### Locating the thickness of a film with (10-11) faces at which Rb2O (R-3m) reaches a set mean nearest-neighbour distance

The aim is to find the thickness of a film with (10-11) faces at which Rb2O (R-3m) has a mean nearest-neighbour distance of 2.746 Å, to within 0.003 Å. Calculations use PBE in VASP. We can run the calculation at 7.3, 10.9, 14.6 and 18.2 Å, but not at any other setting.

A first run at 14.6 Å yields 2.732 Å. The result falls short of the target. To find the direction, we run at 10.9 Å and obtain 2.719 Å. Wrong direction: the next run goes to 18.2 Å, on the opposite side, and yields 2.744 Å. With 2.744 Å at 18.2 Å, the target of 2.746 Å is met after three runs.